Which of these 15 crystals that contain silicon comes to a Debye temperature of 629.07 K, within 20.00 K? Each is calculated in turn with PET-OMAD-S using UPET 0.3.1.

Known from earlier work, the volume per atom of each candidate is shown below.

| candidate | structure | volume per atom (Å³) |
|---|---|---|
| Mg4Si3SnN8 | R3m | 11.6 |
| CrSi2 | P6_422 | 11.6 |
| Si3Ge | Fmm2 | 21.8 |
| TiVWSi6 | P2 | 13.2 |
| Pt6SiGe2 | P-6 | 14.9 |
| Si5Sn2C | Cmm2 | 20.2 |
| HfWSi | Ima2 | 16.0 |
| SiGe | zinc blende | 21.2 |
| Si11Ge | C2 | 20.2 |
| Si3Sn | R3m | 23.3 |
| Ni2SiGe3 | Pn-3m | 14.6 |
| SiSn | P-6m2 | 26.9 |
| SiSn8C | Imm2 | 28.6 |
| ZrSiO4 | Cmmm | 10.3 |
| SrCu2Si2 | I4/mmm | 16.8 |

The choice of candidate follows a pattern seen earlier for crystals that contain silicon. Where the volume per atom is larger, the Debye temperature is mostly lower. For Pt6SiGe2, calculated first, the result is 196.88 K. To raise the result, we choose ZrSiO4, whose volume per atom of 10.3 Å³ is smaller. The calculation gives 767.85 K. To lower the result, we choose Ni2SiGe3, whose volume per atom of 14.6 Å³ is larger. The calculation gives 308.77 K. Since the value falls short of the target, Mg4Si3SnN8 follows, with a smaller volume per atom of 11.6 Å³. It yields 635.19 K. With a value this close to the target of 629.07 K, this crystal is the answer, found after four runs.